Choosing the share of Al replaced by Ga that gives Al2TeSe (single layer) a wanted mean nearest-neighbour distance

Here the task is to find which share of Al replaced by Ga gives Al2TeSe (single layer) a mean nearest-neighbour distance of 2.507 Å, within 0.002 Å, and LDA calculations in SIESTA do the work. What we have to work with is a fixed set of settings, namely 0, 33.3, 50, 83.3 and 100 %.

We start at 33.3 %, which gives 2.511 Å.

That is too high, and from a single run we can't tell which way to move, so the second run goes at 0 %. It gives 2.540 Å.

That went the wrong way, so we switch to the other side, at 50 %, and get 2.501 Å.

Here the search ends without a setting that works. The target of 2.507 Å lies between the results for 33.3 % and 50 %, which are neighbours among the available settings, but neither result is within the tolerance. The closer of the two is 33.3 %, with 2.511 Å, and a straight line between the two results would reach the target at about 40 %.

Putting it all in one place, the table shows the runs from above in the same order as they were carried out.

| share replaced (%) | mean nearest-neighbour distance (Å) |
|---|---|
| 33.3 | 2.511 |
| 0 | 2.540 |
| 50 | 2.501 |